**Choice of the share of O replaced by S for a prescribed lattice parameter c of NbO2 (Cm)**

For NbO2 (Cm), the share of O replaced by S required for a lattice parameter c of 6.406 Å within 0.040 Å is located by successive rVV10 runs in the unnamed code. Calculations are available only at the following settings: 0, 25, 50, 75 and 100 %.

At 50 %, the initial calculation yields 5.965 Å. Since the value is too low and its dependence on the setting is unknown, a second point at 25 % is calculated: 5.782 Å.

The result moved further from the target, so the setting is reversed to 75 %, yielding 6.294 Å. The target is not yet reached, though the direction is correct. At 100 % the result is 6.397 Å. The target is met at 100 % with 6.397 Å, after four runs in total.